The aim is to find which of 10 crystals that contain selenium has a formation energy of -0.64 eV/atom within 0.02 eV/atom. Calculations with PBE in CP2K treat the candidates one after the other. All candidates come with a known mean atomic mass, given in the following table.

```
candidate          mean atomic mass (u)
Y4TeSeO4 (Cmmm)                    62.6
PtGe3Te2SeS (Pm)                   97.4
TaAsSe4 (Cmmm)                     95.3
Zn3Cd5SeS7 (P3m1)                  66.3
Na2Pt4Se3S3 (Cm)                   96.6
LiNbSe3 (R-3c)                     67.4
NaMo3Se3 (P6_3/m)                  78.3
Hg3TeSeS (P3m1)                   140.1
CdSnTeSe (Cm)                     109.4
Cd6TeSe4S (P3m1)                   95.8
```

For crystals that contain selenium, a higher mean atomic mass mostly goes with a higher formation energy in earlier results. We use this trend to choose the next candidate. For PtGe3Te2SeS, the first candidate, the calculation gives -0.09 eV/atom. This is too high, so we turn to a crystal with a lower mean atomic mass: NaMo3Se3, with a mean atomic mass of 78.3 u, gives -0.63 eV/atom. The crystal thus meets the target of -0.64 eV/atom, and no further candidate is needed.